A target longitudinal speed of sound of 5.083 km/s, with a tolerance of 0.060 km/s, is set for Al2In3As5 (Imm2). The required share of As replaced by P is located by calculations with SevenNet-0 in SevenNet. Calculations can be carried out at 0, 20, 60, 80 and 100 % and at no other settings.

The first run, at 20 %, gives 4.291 km/s. This is too low, and one run does not show which way to go, so a second run is made at 60 %. It gives 4.779 km/s. The last two runs, joined by a straight line, point to about 85 %. The nearest setting that can be used is 80 %, where 5.041 km/s is found. The target of 5.083 km/s is thereby met within the tolerance. No further runs are needed.